Picking one of the aluminium vacancies by its defect formation energy

Question: which of 9 aluminium vacancies reaches a defect formation energy of 4.16 eV, within 0.10 eV? Candidates are taken one by one and calculated with PBEsol in the unnamed code. The outward shift of the neighbours of each candidate is known from earlier calculations:

```
candidate   crystal structure                                                           defect  mean outward shift of neighbours (Å)
NbAl6W                 P4/mmm        Al vacancy (next to 8 Al, 2 Nb and 2 W), cell of 31 atoms                                 -0.06
Al2CoCu                P4/mmm                                     Al vacancy, cell of 31 atoms                                 -0.04
ScAl3O6                    R3                       Al vacancy (site 1 of 3), cell of 39 atoms                                  0.19
AlCu                     C2/m             Al vacancy (next to 6 Al and 6 Cu), cell of 29 atoms                                 -0.06
AlBSbAs                    P1                       Al vacancy (site 3 of 4), cell of 47 atoms                                 -0.33
Zr6Al2Fe                P-62m                                     Al vacancy, cell of 26 atoms                                 -0.05
TiTa4Al18W               Cmmm  Al vacancy (next to 8 Al, 2 Ta, 1 Ti and 1 W), cell of 47 atoms                                 -0.06
TaAlCu                   Amm2       Al vacancy (next to 2 Al, 4 Cu and 6 Ta), cell of 35 atoms                                 -0.05
Ti5AlSb2               I4/mcm                                     Al vacancy, cell of 31 atoms                                 -0.03
```

For aluminium vacancies, earlier results suggest that outward shift of the neighbours and defect formation energy rise together: a larger outward shift of the neighbours usually means a higher defect formation energy. This is how the candidates are chosen. We start with the Al vacancy in NbAl6W. Its defect formation energy comes out as 1.28 eV. Below the target. Next is the Al vacancy in Ti5AlSb2, with an outward shift of the neighbours of -0.03 Å, which is larger. The calculation gives 3.19 eV. The result is too low. We move to a crystal with a larger outward shift of the neighbours, the Al vacancy in ScAl3O6 (0.19 Å), which gives 11.97 eV. No crystal was found. Over three runs, the results narrowed the expected outward shift of the neighbours to the range from -0.03 Å to 0.19 Å, and the rule used for the search points to the same range. None of the remaining candidates has an outward shift of the neighbours there. The Al vacancy in Ti5AlSb2 came closest, with 3.19 eV.